## Which of the crystals that contain tantalum reaches the wanted elastic constant C13?

Our aim is a crystal with an elastic constant C13 of 91.7 GPa, within 6.0 GPa, among 11 crystals that contain tantalum. We calculate candidates one after the other with PET-OMat-S+D3(BJ) in UPET. Earlier calculations provide the mean nearest-neighbour distance of each candidate, listed below.

| candidate | mean nearest-neighbour distance (Å) |
|---|---|
| TaVMo2O11 (R3m) | 1.7797 |
| TaF5 (I4/m) | 1.9113 |
| BaTa2Nb2O11 (R-3m) | 1.9369 |
| Li2TaSbO6 (R3) | 1.9661 |
| TaInC2 (P6_3mc) | 2.0558 |
| TaNb2BiO10 (P-4) | 1.9006 |
| TaGaC2 (P6_3mc) | 2.0265 |
| TaVO4 (R-3m) | 2.0795 |
| TaNb2AsO10 (P-4) | 1.7887 |
| LuTaO4 (R-3m) | 2.0985 |
| TaNb2PO10 (P-4) | 1.7280 |

For crystals that contain tantalum, earlier results show that the elastic constant C13 mostly rises with the mean nearest-neighbour distance, with a larger mean nearest-neighbour distance giving a higher elastic constant C13. This steers the search. For LuTaO4, the first candidate, we get 183.3 GPa. We are above the target and move to a smaller mean nearest-neighbour distance: TaF5, at 1.9113 Å, yields 3.8 GPa. A linear estimate from the last two results suggests a mean nearest-neighbour distance of roughly 2.0030 Å. The closest remaining candidate is TaGaC2, with 2.0265 Å, whose calculation yielded 95.6 GPa. With this result the crystal matches 91.7 GPa, and the search stops after three runs.